Finding the pressure at which CaZn2SbN (Pmmm) reaches a target volume per atom

Calculations with PBEsol in GPAW were used to determine the pressure at which CaZn2SbN (Pmmm) attains a volume per atom of 16.79 Å³, within 0.04 Å³. Only the settings 0, 1.5, 3 and 4.5 GPa are accessible in the present set of runs.

Our initial setting of 0 GPa gives 17.39 Å³. At this stage the result was too high. It is known that pressure lowers the volume per atom, so 1.5 GPa was chosen next, giving 17.07 Å³. Linear estimation from the last two results places the target near 2.8 GPa, so we ran 3 GPa, which yields 16.78 Å³. No further settings were tried, as this value falls within the tolerance. The search thus required three runs.

In the following table, the runs are collected in the order in which they were carried out.

| pressure (GPa) | volume per atom (Å³) |
|---|---|
| 0 | 17.39 |
| 1.5 | 17.07 |
| 3 | 16.78 |